Adjusting share of Sb replaced by As to reach a set shear modulus in GaSb (zinc blende)

The aim was to find the share of Sb replaced by As at which the shear modulus of GaSb (zinc blende) reached 37.17 GPa, within 0.60 GPa. Calculations with PET-OMAD-S in UPET were used to answer this. Only the settings 0, 25, 50, 75 and 100 % were available for the runs.

The search began at 25 %, which gave 29.63 GPa. As the value fell short of the target and one run could not show the direction, a second run was made at 75 %. It returned 35.58 GPa. A straight line through the last two runs reached the target at about 88 %. The nearest setting available was 100 %, which gave 37.47 GPa. The tolerance was met at this point, and the search ended.

All runs were recorded in the following table in the sequence in which they were made.

```
share replaced (%)  shear modulus (GPa)
25                                29.63
75                                35.58
100                               37.47
```